Among 12 crystals of space group Pmmm, which one has a density of 6.3 g/cm³, to within 0.2 g/cm³? Candidates are calculated one after the other with PET-MAD-S 1.6 in UPET 0.3.1. The table below gives the known mean atomic mass of every candidate.

| candidate | mean atomic mass (u) |
|---|---|
| Ta3NbC4 | 85.47 |
| TiNbSi2 | 49.24 |
| HfNb3Si4 | 71.19 |
| TiTaSi2 | 71.25 |
| AlIn3P4 | 61.92 |
| TiVSi2 | 38.74 |
| Y2PICl2 | 67.76 |
| Hg3SnTe2Se2 | 141.70 |
| CaZrIn10Rh2 | 106.09 |
| HfTi2NbSi4 | 59.93 |
| Zr3HfO8 | 48.35 |
| SiGeO4 | 27.45 |

Earlier results for crystals of space group Pmmm show that those with a higher mean atomic mass mostly have a higher density. This relation is used to guide the choice of candidates.

The first candidate is HfNb3Si4, whose density comes out as 7.3 g/cm³.

As the result is too high, a candidate with a lower mean atomic mass is taken next. For HfTi2NbSi4 (59.93 u), the calculation gives 6.4 g/cm³.

The value agrees with the target of 6.3 g/cm³ within the tolerance, so this crystal is the one being looked for.